Question: at which biaxial strain in the (100) plane does the minimum direct gap of AlGaO3 (Cm) reach 3.25 eV, within 0.01 eV? Calculations with revPBE+D3(BJ) in CP2K are used to answer it. Prior to the calculations, each structure was relaxed with PBE. Runs are available only at -2, -1, 0, +1 and +2 %.

The first run, at 0 %, gives 3.14 eV. The result falls short of the target, and a single run cannot tell which way to move. At -1 %, the second run gives 3.20 eV.

From the last two points, a linear estimate places the target at about -1.8 %. The run at -2 %, the closest setting, returns 3.25 eV. Since this is within tolerance, the search ends after three runs.